The question for Fe3Co3Ni2 (Pmmm) is at which pressure its lattice parameter c reaches 6.931 Å, within 0.070 Å. We are answering it with PET-OMat-S calculations in UPET 0.3.1. For now, the set of settings we can run is limited to 0, 2, 4 and 6 GPa.

We started at 0 GPa and got 7.224 Å.

So far the result is too high. Since pressure usually shortens the lattice parameters, we moved to 2 GPa next, and that gave 7.183 Å.

Since the last step was in the right direction but too short, we pushed on to 4 GPa, which gives 7.140 Å.

We are heading the right way and need to go further, so the next run is at 6 GPa. It comes out at 6.809 Å.

This search finds no suitable setting. The results for 4 GPa and 6 GPa, which are neighbours, enclose 6.931 Å without either falling inside the tolerance. 6 GPa gets closest, with 6.809 Å, and a linear interpolation suggests about 5.3 GPa would be needed.